The aim is to find the strain along [010] under uniaxial stress at which the density of states near the Fermi level of VSnSe4 (P2/m) reaches 0.57 states/eV per atom, to within 0.01 states/eV per atom. This is determined from calculations with PBE+rVV10L in VASP. The crystal structures were relaxed beforehand with rVV10. Calculations are available only at -4.5, -3, -1.5 and 0 %.

A first run at -3 % yields 0.54 states/eV per atom. This is too low, and a single run does not show which way to move, so a second run is made at 0 %. It gives 0.61 states/eV per atom.

A straight line through the last two runs reaches the target at about -1.7 %. The nearest available setting is -1.5 %, which gives 0.57 states/eV per atom. The result is within the tolerance, and no further runs are needed.

The runs discussed, in the order in which they were done:

<table>
<tr><th>strain (%)</th><th>DOS within 0.4 eV of the Fermi level (states/eV per atom)</th></tr>
<tr><td>-3</td><td>0.54</td></tr>
<tr><td>0</td><td>0.61</td></tr>
<tr><td>-1.5</td><td>0.57</td></tr>
</table>